Sought is the biaxial strain in the (0001) plane at which CuI (P3m1) has a density of 5.95 g/cm³ (within 0.02 g/cm³). Calculations with PBE+D3(BJ) in GPAW are used for this. No settings other than -2, -1, 0, +1 and +2 % are accessible for the runs.

A starting run at 0 % yields 6.14 g/cm³. It is known that stretching a crystal usually lowers its density. With the current value too high, the search was therefore moved to +1 %, which gave 6.05 g/cm³. The last two runs are joined by a straight line, which meets the target at about +2.1 %. The nearest setting, +2 %, gives 5.96 g/cm³. The target of 5.95 g/cm³ is reached within the tolerance. No further settings were tried.